There are 13 crystals of the NiAs type to choose from. We want one whose Fermi velocity is 2.86 ×10⁵ m/s, to within 0.30 ×10⁵ m/s. The Fermi velocity is calculated for each candidate in turn, with GPAW 26.7.0 at the WC level. Earlier calculations give the volume per atom of each candidate. The table below lists them.

| candidate | volume per atom (Å³) |
|---|---|
| TaN | 10.50 |
| PdTe | 21.06 |
| NbN | 10.42 |
| VN | 8.52 |
| AlP | 15.98 |
| BeTe | 18.83 |
| NbS | 15.42 |
| AuSi | 17.95 |
| AuSn | 22.72 |
| BP | 10.20 |
| AuPb | 24.95 |
| NiAs | 14.03 |
| GeC | 10.54 |

For crystals of the NiAs type, earlier results link volume per atom and Fermi velocity. A larger volume per atom usually means a higher Fermi velocity. The choice follows that link.

We start with AlP. The result is 5.79 ×10⁵ m/s.

Above target. The next choice is GeC, with a smaller volume per atom of 10.54 Å³. Its result is 6.73 ×10⁵ m/s.

The result for GeC moved away from the target, against the rule of thumb. So the volume per atom is not all that matters. Since the value is too high, we look for a smaller volume per atom. VN has 8.52 Å³. It gives 2.68 ×10⁵ m/s.

This crystal matches the target within the tolerance. The search is done.